We want to find the biaxial strain in the (001) plane at which RuS2 (Pa-3) has a density of 6.232 g/cm³, with a tolerance of 0.020 g/cm³. To do this, we run PBEsol calculations in Quantum ESPRESSO at several settings. Only a fixed set of settings is available for the runs, namely -1.5, -0.75, 0, +0.75 and +1.5 %.

To start, we try -1.5 %, which gives 6.481 g/cm³. The result so far is too high. Since stretching a crystal usually lowers its density, the next setting should lie on the side that corrects this, so we ran 0 %, which gave 6.321 g/cm³.

From a linear estimate based on the last two runs, about +0.83 % should reach the target. The closest setting available is +0.75 %, giving 6.242 g/cm³. This meets the target: at +0.75 %, the value is 6.242 g/cm³. The search took three runs.